A series of PBEsol calculations with VASP 6.6.1 was used to identify the pressure at which the density of LiHf2InO6 (Pmm2) comes to 7.260 g/cm³, within 0.050 g/cm³. Calculations are available only at the following settings: 0, 3, 6 and 12 GPa.

At 0 GPa, the calculation gives 6.831 g/cm³.

Because pressure raises the density, a value that is too low indicates on which side the target lies. The next run was therefore made at 3 GPa and yielded 7.048 g/cm³.

A straight line through the last two runs reaches the target at about 5.9 GPa. The nearest available setting, 6 GPa, gives 7.256 g/cm³.

The result is within the tolerance, so no further runs were required.

The complete set of runs is given in the following table, ordered as they were performed.

```
pressure (GPa)	density (g/cm³)
0	6.831
3	7.048
6	7.256
```